At what share of Sn replaced by Si does the volume per atom of SnC (zinc blende) reach 14.411 Å³, to within 0.300 Å³? We answer this with calculations using r2SCAN in VASP 6.6.1. The setting cannot be varied freely here, because results can be obtained at 0, 25, 50, 75 and 100 % and at no other values.

At 75 %, the starting point, the result is 11.587 Å³. The value is below the target. Since one run alone does not show the direction, we try 25 % next and obtain 14.438 Å³. The result is within the tolerance of the target, so we stop here, having made two runs.